This search concerns ZrHf2TiN4 (Cm). We want the biaxial strain in the (010) plane at which its mean nearest-neighbour distance is 2.209 Å, within 0.002 Å. All runs use PBEsol in VASP 6.6.1. Only the settings -3, -1.5, 0, +1.5 and +3 % can be used for the runs.

We start at 0 %. The result is 2.197 Å.

So far the result is too low. We use a known fact here: stretching a crystal usually moves its atoms apart. This points to +3 %, which gives 2.215 Å.

We draw a straight line through the last two results. It meets the target at about +2.0 %. We run at +1.5 %, the closest setting we have, and get 2.209 Å.

That meets the target of 2.209 Å. No more runs are needed.